This entry searches for the biaxial strain in the (001) plane at which the minimum direct gap of TiSi3C4 (P-4m2) is 1.32 eV, allowing 0.01 eV. PBE calculations in FLEUR MaX-R8.1 supply the values. The structures used here come from earlier relaxations with PBEsol. The calculations can be set up at -2, -1, 0, +1 and +2 %, and at no other settings.

At +1 % the result is 1.38 eV. This is above the target. To see how the value responds, I run at -1 % as well and get 1.34 eV.

Linearly, the last two runs point to about -2.0 %. The run at -2 %, as close as the settings allow, gives 1.31 eV. This meets the target of 1.32 eV within the tolerance, which ends the search.